The question was which of 11 films with (100) faces had an ionisation energy of 7.42 eV, within 0.20 eV. The ionisation energy was calculated for one candidate at a time with HSE06@PBE in GPAW. Before these calculations, all structures had been relaxed with PBE.

The band gap of each candidate, known from earlier calculations, was as follows.

```
candidate	crystal structure	film	band gap (eV)
SiO2(100)	P4_32_12	10.2 Å	4.094
Al5P4N(100)	Imm2	7.5 Å	2.257
LiBeP(100)	P4/nmm	3.6 Å	2.496
ZnO(100)	P4_2/mnm	8.4 Å	2.795
Sr2ZrSnO6(100)	I4/m	8.7 Å	4.236
SiGeO4(100)	Cmmm	15.3 Å	4.396
GaIn2AsP2(100)	Imm2	4.2 Å	2.453
Al3AsP2(100)	I-4m2	9.9 Å	1.582
Sr2PdO3(100)	Immm	3.6 Å	1.810
CaPbB4C4(100)	I422	5.4 Å	1.229
Si2CN4(100)	Aea2	5.5 Å	4.935
```

The search was guided by a trend seen earlier for films with (100) faces: where the band gap was larger, the ionisation energy was mostly higher as well. First, Al3AsP2(100) was taken, giving an ionisation energy of 5.97 eV. Since the value fell short of the target, the next candidate was LiBeP(100), with a larger band gap of 2.496 eV. Its result was 4.53 eV. Contrary to the rule of thumb, LiBeP(100) gave a value further from the target. The band gap alone did not decide the outcome. Since the value fell short of the target, the next candidate was Sr2ZrSnO6(100), with a larger band gap of 4.236 eV. Its result was 7.25 eV. The crystal therefore met the requirement, and the search stopped here.